## Tuning the minimum direct gap of RbKSn2O3 (R-3m) by biaxial strain in the (0001) plane

For RbKSn2O3 (R-3m), we look for the biaxial strain in the (0001) plane that gives a minimum direct gap of 2.283 eV, accepting a deviation of 0.007 eV. The runs are done with GPAW at the GLLB-SC level. The calculations used structures that had first been relaxed with PBEsol. Each run must use one of the settings -1, -0.5, 0, +0.5 and +1 %. Other settings are not available.

We start at -1 % and obtain 2.178 eV. We started at the edge of the range of settings, and the value obtained there falls short of the target. This leaves only one side open. The second step therefore takes 0 %, and the calculation returns 2.249 eV. A straight line through the two latest points gives about +0.48 %. We run the nearest available setting, +0.5 %, and get 2.284 eV. The result is within the tolerance, which completes the search. In total we made three runs.

The table that follows records each run in turn, in the order of execution.

| strain (%) | minimum direct gap (eV) |
|---|---|
| -1 | 2.178 |
| 0 | 2.249 |
| 0.5 | 2.284 |